At which biaxial strain in the (111) plane does the isotopically pure lattice thermal conductivity at 300 K of Mg3NF3 (Pm-3m) come to 15.97 W/(m K)? We accept results within 0.30 W/(m K). The calculations use PBEsol in VASP. Only the following settings are possible for the runs: -1.2, 0, +1.2 and +2.4 %.

At 0 %, the first run gives 18.24 W/(m K). This is too high. One run does not show which way to go. So we make a second run at +1.2 %. It gives 15.78 W/(m K). This is within the tolerance of the target, so the search ends.